For ZrHfSiGeO8 (I-4), the task is to tune the biaxial strain in the (001) plane until the band gap is 6.286 eV, within 0.020 eV. Each setting is calculated with HSE06@PBE in GPAW 26.7.0. The crystal structures were relaxed beforehand with PBE, a different method from the one used for these values. We can run the calculation at -1.6, -0.8, 0, +0.8 and +1.6 %, but not at settings between these values.

The search begins at 0 %, with a result of 6.117 eV. Too low, and with one run we do not know in which direction to change the setting. The second run, at -0.8 %, gives 6.198 eV. Drawing a straight line through the last two results puts the target at roughly -1.67 %. The next run was therefore at -1.6 %, the nearest available setting, and gives 6.275 eV. That meets the target of 6.286 eV within the tolerance, which ends the search after three runs.